Calculations with PBEsol in Quantum ESPRESSO are used to find a suitable biaxial strain in the (001) plane for MgGa2GeN4 (Pmm2). The target is a strain normal to the plane of 1.10 %. The tolerance is 0.20 %. Only the settings -2, -1, +1 and +2 % are available for runs.

Run one uses -2 %. It yields 2.28 %.

The value so far is too high. Since a crystal that is stretched in a plane usually gets thinner across it, the next setting is taken from the side this points to. That setting is -1 %. It gives 1.16 %.

This value lies within the tolerance. The search is complete after two runs.